Runs with HSE06 in VASP were made to find the biaxial strain in its plane at which WMoS4 (single layer) had a minimum direct gap of 2.353 eV, within 0.010 eV. All structures used here had been relaxed beforehand with PBE. The set of settings at which runs could be made was restricted to -1, -0.5, 0, +0.5 and +1 %.

Starting at 0 %, the calculated value was 2.239 eV. The value was below the target. Since one run gave no direction, a second run followed at -0.5 %, giving 2.301 eV. A straight line through the last two runs reached the target at about -0.92 %. The nearest setting available was -1 %, which gave 2.357 eV. With the result within the tolerance around the target of 2.353 eV, the search was complete after three runs.

All runs were recorded in the following table in the sequence in which they were made.

```
strain (%)  minimum direct gap (eV)
0                             2.239
-0.5                          2.301
-1                            2.357
```